Question: at which share of Y replaced by Sc does the density of states near the Fermi level of YCu (CsCl type) reach 0.768 states/eV per atom, within 0.005 states/eV per atom? Calculations with PBEsol in GPAW answer it. Settings are limited to 0, 25, 50, 75 and 100 %.

Starting at 75 % gives 0.781 states/eV per atom. That is too high, and one run does not show which way to go, so a second run follows at 50 %: 0.765 states/eV per atom.

This is within tolerance of the target, so the search ends. Interpolation between the runs puts exactly 0.768 states/eV per atom at about 54.7 %.